### How to screen crystals that contain zinc for a target band gap

In this example, the question is which of 11 crystals that contain zinc has a band gap of 4.357 eV, within 0.100 eV. We calculate the band gap for one candidate at a time, using evGW0@r2SCAN in VASP 6.6.1. One detail to keep in mind is that the crystal structures were relaxed with PBEsol before these calculations were made.

We already know the mean atomic mass of all candidates. It is listed below.

| candidate | structure | mean atomic mass (u) |
|---|---|---|
| Mg2ZnCdTe4 | Cm | 92.1 |
| Zn4Te2SeS | Cm | 78.5 |
| Zn2GeO4 | spinel | 38.2 |
| MgZnGeO4 | Imma | 32.3 |
| MgZnCd2Te4 | Cm | 103.1 |
| Zn3SeS2 | P6_3mc | 56.5 |
| Mg3ZnTe4 | Cm | 81.1 |
| MgZn3Ge2O8 | R-3m | 35.3 |
| Mg3ZnGe2O8 | R-3m | 29.4 |
| MgZnAl2Ga2O8 | Imm2 | 29.4 |
| ZnAlGaO4 | Imma | 32.3 |

For crystals that contain zinc, earlier results show a common pattern: when the mean atomic mass is higher, the band gap is mostly smaller. Let's use that to pick candidates.

As a first try, MgZnGeO4 gives 4.795 eV. Because the result is too high, we choose Zn2GeO4, whose mean atomic mass of 38.2 u is higher. Its result is 3.966 eV. A straight line through the last two results puts the target at a mean atomic mass of about 35.4 u. Among the crystals left, MgZn3Ge2O8 comes nearest (35.3 u), and it gives 4.348 eV. With 4.348 eV, MgZn3Ge2O8 meets the target of 4.357 eV. The search took three runs.